**Selecting from crystals that contain germanium by minimum direct gap**

Which of the 10 crystals that contain germanium reaches a minimum direct gap of 0.827 eV, within 0.100 eV? To answer this, LAK calculations in VASP 6.6.1 are run for one candidate at a time. The crystal structures had been relaxed with PBE before these calculations.

The table below lists the mean atomic mass, already known, for each candidate.

| candidate | mean atomic mass (u) |
|---|---|
| ZrGeO4 (Cmmm) | 38.0 |
| HfSiGe3SnN8 (Pm) | 46.8 |
| GeSnO4 (P2_1/c) | 42.6 |
| GeSn2N4 (Pm) | 52.3 |
| ZrGeO4 (I4_1/a) | 38.0 |
| Mg2GeSnO6 (R3) | 33.6 |
| Mg4HfGeO8 (P3m1) | 34.0 |
| Ge3Sn3N8 (P-6) | 49.0 |
| ZrGeO4 (P-4m2) | 38.0 |
| SiGe (Pm) | 50.4 |

The choice draws on earlier results for crystals that contain germanium: those with a higher mean atomic mass mostly show a smaller minimum direct gap. First in line is Mg2GeSnO6, whose minimum direct gap is 4.039 eV. Since the result is above the target, the next candidate has a higher mean atomic mass. The choice is Ge3Sn3N8 (49.0 u), which gives 1.264 eV. Drawing a straight line through the two latest results gives a mean atomic mass of about 51.4 u. Among the remaining crystals, GeSn2N4 (52.3 u) is nearest, with a result of 0.846 eV. This crystal is the one the search was looking for, found after three runs.